Target quasiparticle mass enhancement 1.02, tolerance 0.03, among 17 crystals that contain gallium. Calculations one candidate at a time, PBEsol+DMFT in w2dynamics. Structures: relaxed with r2SCAN before these calculations. The calculations assume a paramagnet at 600 K.

Candidates and their maximum lasting d-shell moment from prior calculations:

| candidate | max. lasting moment of a d shell (μB) |
|---|---|
| MnGa4Ir3 (Im-3m) | 1.7 |
| Cr4AlGa (P4/nmm) | 0.3 |
| GaRu3Ge2 (P-6m2) | 0.4 |
| GaCu2AgSe4 (I-42m) | 0.0 |
| AlGaCo2 (P4/mmm) | 0.2 |
| AlGa2Co2 (P-3m1) | 0.2 |
| GaNi5As (P4/mmm) | 0.0 |
| ZnCr4Ga (P4/nmm) | 0.8 |
| GaNi4Ge3 (Im-3m) | 0.0 |
| TiGa3N4 (Pm-3m) | 0.3 |
| Mn2Ga (I4/mmm) | 0.6 |
| GaPd5P (P4/mmm) | 0.0 |
| VGaNi2 (Heusler) | 0.4 |
| Ga4Co6GeSn3 (C2) | 0.3 |
| AlGaRu2 (Heusler) | 0.1 |
| GaNi5P (P4/mmm) | 0.0 |
| Ga4CoIr3 (Im-3m) | 0.4 |

The choice of candidate relies on earlier results for crystals that contain gallium, in which a larger maximum lasting d-shell moment mostly came with a larger quasiparticle mass enhancement.

1. For VGaNi2, calculated first, the result is 1.45.
2. The result is too high. The next candidate is GaCu2AgSe4, with a smaller maximum lasting d-shell moment of 0.0 μB. It gives 1.00.

The target was 1.02, and this crystal meets it. Search stopped after two runs.